This part asks at which strain along [010] under uniaxial stress the density of Ti2TaVO8 (P1) comes to 5.752 g/cm³, with a tolerance of 0.006 g/cm³. To answer this, calculations were run with PBE in the unnamed code. No settings other than -3, -1.5, 0, +1.5 and +3 % can be used in the calculations.

At 0 %, the first calculation gives 5.733 g/cm³. At this stage the value is too low. Since stretching a crystal usually lowers its density, the search moved to -3 %, and the calculation there gave 5.797 g/cm³. Drawing a straight line through the last two results puts the target at about -0.9 %. The closest available setting is -1.5 %, and there the value is 5.764 g/cm³. No setting gives a result within the tolerance. The settings -1.5 % and 0 % are next to each other, and the target of 5.752 g/cm³ falls between their results. Of the two, -1.5 % comes closest with 5.764 g/cm³, and a linear interpolation places the target at roughly -0.9 %.